This search covers 13 crystals of space group Cm that contain nitrogen and targets a band gap of 5.35 eV within 0.20 eV. The band gap is calculated for each candidate in turn, with HSE06 in VASP. The geometries used here come from earlier relaxations with PBE. Each candidate's mean atomic mass is already available, as shown below.

```json
[
  {"candidate": "HfSi3Ge2N8", "mean atomic mass (u)": 37.15},
  {"candidate": "ScAl2GaB2N6", "mean atomic mass (u)": 22.86},
  {"candidate": "Ge4SN4O", "mean atomic mass (u)": 39.46},
  {"candidate": "Y2ScAlN4", "mean atomic mass (u)": 38.22},
  {"candidate": "Si4SN4O", "mean atomic mass (u)": 21.64},
  {"candidate": "ScAl2Ga2N5", "mean atomic mass (u)": 30.84},
  {"candidate": "YScAlInN4", "mean atomic mass (u)": 41.46},
  {"candidate": "Ga5SbAsPN2", "mean atomic mass (u)": 60.43},
  {"candidate": "Al3GaB2N6", "mean atomic mass (u)": 21.36},
  {"candidate": "Sc2AlIn2BN6", "mean atomic mass (u)": 36.78},
  {"candidate": "Ga5As2PN2", "mean atomic mass (u)": 55.74},
  {"candidate": "Zr4SN4O", "mean atomic mass (u)": 46.90},
  {"candidate": "AlGa5AsN5", "mean atomic mass (u)": 43.38}
]
```

For crystals of space group Cm that contain nitrogen, earlier results suggest that the band gap is mostly smaller where the mean atomic mass is higher, and the search follows this trend.

Our first calculation, for AlGa5AsN5, yields 0.00 eV. Since the value falls short, we try Al3GaB2N6, whose mean atomic mass is lower at 21.36 u. It gives 5.32 eV. This crystal is the one we were looking for, and the search ends here after two runs.